Among 11 crystals of three elements, one with an elastic constant C12 of 252 GPa within 6 GPa is sought. Candidates are calculated one after another using SevenNet-l3i5 in SevenNet 0.13.0. From earlier calculations, the candidates have the following values of volume per atom.

| candidate | volume per atom (Å³) |
|---|---|
| HfTi2C3 (I4/mmm) | 11.12 |
| Al3NiRu (I4mm) | 13.37 |
| NaEuTl2 (P4/mmm) | 29.88 |
| Co3Ni3Cu2 (P-4m2) | 11.12 |
| LuGaO3 (P6_3cm) | 12.05 |
| TiGeO3 (cubic perovskite) | 11.69 |
| Al3Ni2Rh (P-3m1) | 12.66 |
| Al2SbAs (R3m) | 27.08 |
| HfW2C3 (P-3m1) | 11.10 |
| Sn2SeS (P4/mmm) | 26.34 |
| MnCoP (P-62m) | 11.27 |

The choice of candidates rests on a trend seen in earlier results for crystals of three elements, where a larger volume per atom mostly comes with a lower elastic constant C12.

The search begins with Sn2SeS, whose elastic constant C12 comes out as 58 GPa. This is too low, so a crystal with a smaller volume per atom is taken next: HfW2C3, whose volume per atom is 11.10 Å³. It gives 256 GPa. This crystal is therefore the one sought, and the search ends.